For Mg3ZnO4 (Pmmm), the share of Mg replaced by Cd giving a lattice parameter c of 5.97 Å within 0.03 Å is sought through PBEsol calculations in the unnamed plane-wave code. The accessible settings are limited to 0, 33.3, 66.7 and 100 %.

We start at 100 % and obtain 6.53 Å.

Here the first setting, taken from one end of the range, gave too high a result. Consequently, the search moves to 33.3 %, which gives 6.22 Å.

Moving further in the same direction, we run at 0 % and obtain 5.97 Å.

Since this matches the target of 5.97 Å within the tolerance, no further runs are needed.

Below, the runs appear in the order in which they were made.

```
share replaced (%),c (Å)
100,6.53
33.3,6.22
0,5.97
```